Which of 12 crystals of space group C2/m had a volume per atom of 28.205 Å³, within 0.700 Å³? We calculated one candidate after another with rev-vdW-DF2 in VASP.

For guidance, the mean atomic mass was already available for every candidate, as listed.

| candidate | mean atomic mass (u) |
|---|---|
| NiAsS3 | 46 |
| InSe | 97 |
| ZrTi2Sn2Se10 | 81 |
| B2PN | 17 |
| CoAuAs4 | 93 |
| MoSn2Se6 | 90 |
| Sb2TeSeS | 96 |
| ZrHfSe3S | 90 |
| GeSnBi2Sb2Te8 | 134 |
| MoN | 55 |
| GaTe | 99 |
| GePSe3 | 68 |

For crystals of space group C2/m, a higher mean atomic mass had mostly come with a larger volume per atom in earlier results, so the search followed that trend.

1. The first candidate was ZrHfSe3S, with a volume per atom of 24.318 Å³.
2. Since the result was too low, we chose GaTe, with a higher mean atomic mass of 99 u. It gave 30.482 Å³.
3. Following a straight line through the last two points to a mean atomic mass of about 96 u, we chose Sb2TeSeS (96 u). The result was 27.997 Å³.

It met the target of 28.205 Å³, so no further crystals were examined.